Runs with PBE in the unnamed plane-wave code are made on 9 crystals that contain tin, one candidate at a time, to find one with a bulk modulus of 151.1 GPa to within 4.0 GPa. Values of volume per atom already calculated for the candidates:

| candidate | volume per atom (Å³) |
|---|---|
| SrSn2PbO6 (P4/mmm) | 13.9 |
| Li6WSnS8 (P-42m) | 28.1 |
| Ni3SnPbS2 (R-3m) | 17.6 |
| Ba2TiSnO6 (Amm2) | 14.0 |
| Si2Ge4SnPb (Cm) | 26.3 |
| ZnNiSn2 (P-3m1) | 19.7 |
| TiSn3O8 (C222) | 13.6 |
| Si2GeSn3C6 (Cm) | 13.7 |
| SnO2 (rutile) | 12.6 |

The choice is steered by earlier results for crystals that contain tin, in which volume per atom and bulk modulus mostly move in opposite directions, a larger volume per atom going with a lower bulk modulus. The first candidate is Ba2TiSnO6, and its bulk modulus comes out as 116.0 GPa. Too low. Moving to a smaller volume per atom, we try SnO2 (12.6 Å³), which gives 171.8 GPa. By a linear estimate the target sits at a volume per atom of about 13.1 Å³, so the next candidate is TiSn3O8, with 13.6 Å³, the nearest of those left. Result: 150.8 GPa. TiSn3O8 meets the target with 150.8 GPa, after three runs in all.